Search over share of Ba replaced by Sr for BaO (rock salt). Target band gap: 3.952 eV ± 0.070 eV. Method HSE06, program VASP. The crystal structures used here had been relaxed with r2SCAN. The available settings are 0, 25, 50, 75 and 100 %, and no others can be run.

Run 1: 0 %, result 3.352 eV. Run one sat at the edge of the available settings and came out too low. With one side left to search, 25 % is next. Result: 3.489 eV.

Continuing past the last setting, 75 % gives 3.936 eV. That meets the target of 3.952 eV within tolerance. Search closed after three runs.

Below is each run from this entry, listed in the order it was made.

| share replaced (%) | band gap (eV) |
|---|---|
| 0 | 3.352 |
| 25 | 3.489 |
| 75 | 3.936 |